**Biaxial strain in the (0001) plane and the mean nearest-neighbour distance of W3Mo5N8 (P-6m2)**

I wanted to know at which biaxial strain in the (0001) plane the mean nearest-neighbour distance of W3Mo5N8 (P-6m2) reaches 2.153 Å, within 0.001 Å. I answered this with calculations using r2SCAN in VASP 6.6.1. My runs can be set up at -2.25, -1.5, -0.75 and 0 % and nowhere else.

My first run was at -1.5 %, and the result is 2.148 Å.
The current value is too low. From physics, stretching a crystal usually moves its atoms apart. The next setting is therefore -0.75 %, and there the value is 2.153 Å.
With this result the search is finished, after two runs in total.